A target maximum zone-centre phonon frequency without LO shift among crystals of two elements

The aim of this search is to find which of 11 crystals of two elements has a maximum zone-centre phonon frequency without LO shift of 228.33 cm⁻¹, within 20.00 cm⁻¹. The maximum zone-centre phonon frequency without LO shift is calculated with r2SCAN in the unnamed plane-wave code for one candidate at a time. The volume per atom of each candidate, known from earlier calculations, is listed in the table below.

| candidate | structure | volume per atom (Å³) |
|---|---|---|
| Zr2Au | I4/mmm | 21.13 |
| VW3 | Cmmm | 15.27 |
| MoN | WC type | 10.07 |
| Al3Ag2 | P-3m1 | 17.63 |
| CsF | rock salt | 27.16 |
| SrSe | rock salt | 30.86 |
| Li2O | antifluorite | 7.97 |
| SrB6 | Pm-3m | 10.50 |
| ZnAs | Pbca | 19.42 |
| Ta2Nb3 | R-3m | 18.02 |
| ZnO | wurtzite | 11.81 |

Earlier results suggest a useful rule for crystals of two elements: where the volume per atom is larger, the maximum zone-centre phonon frequency without LO shift is mostly lower. The search followed this rule in choosing candidates.

Starting with Al3Ag2, the calculated maximum zone-centre phonon frequency without LO shift is 299.35 cm⁻¹. With the result too high, ZnAs is chosen next for its larger volume per atom of 19.42 Å³. It gives 260.07 cm⁻¹. The last two results define a straight line that reaches the target at a volume per atom of about 20.87 Å³. Of the candidates not yet calculated, Zr2Au (21.13 Å³) is closest, and its result is 216.60 cm⁻¹. With this result the search is complete: this crystal is the one that was looked for, and it took three runs to find it.